# Identification of a crystal with a specified effective electron mass among crystals that contain magnesium

Among 10 crystals that contain magnesium, a crystal with an effective electron mass of 0.339 mₑ (tolerance 0.010 mₑ) was sought. Each candidate was calculated in turn with PBEsol in GPAW 26.7.0.

Earlier calculations had given the following values of band gap for the candidates.

```
candidate	structure	band gap (eV)
CaMgS2	P4/mmm	2.149
Mg2Cd6Te3Se4S	Cm	0.687
LiMgAs	half-Heusler	1.253
K3MgCd2F9	P-3m1	4.025
MgSiSb2	Pna2_1	0.716
Mg2ZrTiO6	Fm-3m	1.182
MgCdSnO3	Pmm2	0.512
BaMg2F6	P-3m1	5.698
Mg6Te5Se	P3m1	1.976
LiMgF3	Cmcm	7.086
```

The candidates were ordered using a trend found in earlier results for crystals that contain magnesium: those with a larger band gap mostly had a larger effective electron mass.

A first calculation for LiMgF3 returned 0.741 mₑ. To bring the value down, a smaller band gap was needed. Mg6Te5Se, at 1.976 eV, was calculated and returned 0.207 mₑ. The last two results, joined by a straight line, indicated a band gap of roughly 3.239 eV. The next candidate was K3MgCd2F9 (4.025 eV), giving 0.502 mₑ. By linear estimate, the target corresponded to a band gap of about 2.893 eV. CaMgS2 was the closest remaining match at 2.149 eV and gave 0.334 mₑ. This crystal satisfied the criterion, and the search was closed.